A crystal with the target density among crystals that contain lithium

To find which of 14 crystals that contain lithium has a density of 9.90 g/cm³ within 0.30 g/cm³, I calculated the candidates one by one with r2SCAN+D3(BJ) in the unnamed plane-wave code.

The mean atomic mass of each candidate is already known and is listed in the following table.

```
candidate                 mean atomic mass (u)
Li2Mg (Cmcm)                                13
LiTaO3 (R-3c)                               47
Na2Li2TaNb3O12 (R3)                         36
LiAl (Fd-3m)                                17
LiTaO2 (P6_3/mmc)                           55
LiWO3 (R-3c)                                48
LiTaO3 (R-3)                                47
LiAsI4 (C2/m)                               98
LiWO3 (cubic perovskite)                    48
LiCuCl2 (R-3m)                              35
LiZnAuSn (F-43m)                            97
LiIn2AgTe4 (I-4)                           107
LiSc (P4mm)                                 26
LiNbNCl (P-6m2)                             37
```

For crystals that contain lithium, earlier calculations show that the density mostly rises with the mean atomic mass: a higher mean atomic mass usually comes with a higher density. This guided my choice. The density of LiWO3 (R-3c), the first candidate, is 7.70 g/cm³. The value is below the target. Moving to a higher mean atomic mass, I calculated LiTaO2, whose mean atomic mass is 55 u, and found 9.77 g/cm³. This crystal is therefore the one I was looking for.